## Choice of share of Si replaced by Ga for a target lattice parameter a in Zr2TiNiSi4 (Pm)

I ask at which share of Si replaced by Ga the lattice parameter a of Zr2TiNiSi4 (Pm) reaches 5.114 Å, within 0.003 Å, and answer it with PBEsol calculations in VASP. I can only run calculations at the following settings: 0, 6.25, 12.5 and 25 %.

Beginning with 12.5 %, I get 5.093 Å. Too low. To find the direction I need a second point, and at 6.25 % I obtain 5.076 Å.

A linear estimate from the last two runs puts the target near 20.2 %. I run at 25 %, the closest available setting, and get 5.113 Å. With this value inside the tolerance, the search is complete after three runs.